**Cu (Pm-3m): finding the right volume per atom for a target pressure**

Take Cu (Pm-3m). Which volume per atom gives it a pressure of 16.1 GPa, to within 1.0 GPa? We'll find out by running r2SCAN in VASP. The choices are 11.701, 11.985, 12.233, 12.765 and 13.297 Å³. Those are the only settings we can run.

Start with 12.233 Å³. It comes out at 12.8 GPa.

Our value is too low. Because a smaller volume means a higher pressure, the next step is 11.985 Å³. It gives 16.6 GPa.

This one is within the tolerance. So we are finished. It took two runs.